# Screening of chlorine-doped crystals that contain nitrogen by maximum gap near the Fermi level

This entry records a search among 8 chlorine-doped crystals that contain nitrogen for one with a maximum gap near the Fermi level of 4.5 eV, to within 0.1 eV. Candidates are calculated one after another using r2SCAN in the unnamed plane-wave code.

The candidates and their change in volume per atom, as obtained in earlier calculations, are as follows.

| candidate | crystal structure | defect | change in volume (%) |
|---|---|---|---|
| CuPN2 | I-42d | Cl-doped, cell of 32 atoms | 5.89 |
| ZnAlNO | Pmc2_1 | Cl-doped, cell of 32 atoms | 5.09 |
| AlN | wurtzite | Cl-doped, cell of 72 atoms | 2.38 |
| GaN | zinc blende | Cl-doped, cell of 32 atoms | 5.63 |
| SiN2 | Pa-3 | Cl-doped, cell of 48 atoms | 2.50 |
| MgSiN2 | Pna2_1 | Cl-doped, cell of 32 atoms | 5.73 |
| BN | wurtzite | Cl-doped, cell of 72 atoms | 2.37 |
| TaNO | P2_1/c | Cl-doped, cell of 24 atoms | 4.08 |

For chlorine-doped crystals that contain nitrogen, previous results indicate that the maximum gap near the Fermi level is mostly smaller when the change in volume per atom is larger. This is used to order the candidates.

The search began with Cl-doped ZnAlNO. Its maximum gap near the Fermi level came out as 2.3 eV. As the value is too low, the search moved to a smaller change in volume per atom, choosing Cl-doped BN (2.37 %). The calculation gave 4.4 eV. The result matches the target of 4.5 eV, so this is the crystal that was looked for. The search took two runs.